# Solution: tuning the volume per atom of Nb3Sb (Pm-3n) through the biaxial strain in the (001) plane

Here I determine the biaxial strain in the (001) plane at which Nb3Sb (Pm-3n) reaches a volume per atom of 18.64 Å³, within 0.03 Å³, by calculation with SevenNet-l3i5 in SevenNet 0.13.0. The settings available to me are -1.6, -0.8, 0, +0.8 and +1.6 %, and nothing in between.

I start at 0 %, which gives 18.74 Å³. With the value too high, I use the fact that stretching a crystal usually gives it more volume and pick -0.8 % next. This gives 18.58 Å³. No setting meets the tolerance. -0.8 % and 0 % are neighbours and bracket the target of 18.64 Å³, yet both miss it. I take -0.8 % as the closest, with 18.58 Å³, and note that linear interpolation puts the target at about -0.50 %.